At which biaxial strain in the (110) plane does V2GaO4 (spinel) have a density of 5.586 g/cm³, within 0.009 g/cm³? This is determined with PET-MAD-S 1.6 calculations in UPET 0.3.1. Runs are possible only at -2, -1, 0, +1 and +2 %.

A first calculation at 0 % yields 5.562 g/cm³.

Stretching a crystal usually lowers its density. As the value is too low, -1 % is the next setting to try. It gives 5.607 g/cm³.

Look at -1 % and 0 %. No other setting lies between them. The target of 5.586 g/cm³ falls between their results. But both results miss the tolerance. So the search ends with -1 % as the closest, at 5.607 g/cm³. Drawing a straight line between the two results gives about -0.5 %.